We wish to determine the biaxial strain in the (0001) plane that brings the volume per atom of TiSiC2 (P3m1) to 11.444 Å³, to within 0.030 Å³. The calculations are made in UPET 0.3.1 with PET-OMAD-S. The calculations can be carried out only at the following settings: -2.4, -1.2, 0, +1.2 and +2.4 %.

We begin at 0 % and obtain 11.596 Å³.

The current value is too high. From physics we expect the following: stretching a crystal usually gives it more volume. Following this, we continue with −2.4 % and obtain 11.287 Å³.

A linear estimate from the last two runs places the target near −1.2 %. The closest setting we can use is −1.2 %, and there the result is 11.457 Å³.

This is within the tolerance of the target, so the search ends here after three runs.

All of the calculations described above are gathered below, listed in the order in which they were made.

```
strain (%)  volume per atom (Å³)
0                         11.596
−2.4                      11.287
−1.2                      11.457
```